# Selecting from crystals of space group C2/m that contain tin by formation energy

This section identifies which of 17 crystals of space group C2/m that contain tin has a formation energy of -0.3702 eV/atom, within 0.0800 eV/atom. We calculated candidates one by one with SevenNet-0 in SevenNet. We list below the volume per atom of each candidate. The values come from earlier calculations.

```
candidate     volume per atom (Å³)
SnCO4                        14.04
Ti5SnAs6                     18.32
Mg5Sn2O7                     12.94
CaCu2Sn2                     21.64
ZnSnO3                       12.75
Mg2GeSnO6                    10.38
Ni3Sn2Sb2                    18.61
Sr4SnPbO8                    16.07
Si3SnO8                       9.07
Zn2CdGeSn2O8                 13.39
Li2Au3Sn                     17.80
Sn2OF5                       15.01
Na2ZnSnO4                    11.94
TiMo2SnSe8                   23.27
Sr4GeSnO8                    14.36
Ge5Sn                        25.82
HfRuSn2O6                    13.14
```

Earlier results for crystals of space group C2/m that contain tin show that those with a larger volume per atom mostly have a higher formation energy. We used this to guide the choice.

The first candidate is Ni3Sn2Sb2. Its formation energy is -0.2432 eV/atom.

The result exceeds the target. Li2Au3Sn, with its smaller volume per atom of 17.80 Å³, gives -0.4252 eV/atom.

The result is within the tolerance, so the search ends with this crystal after two runs.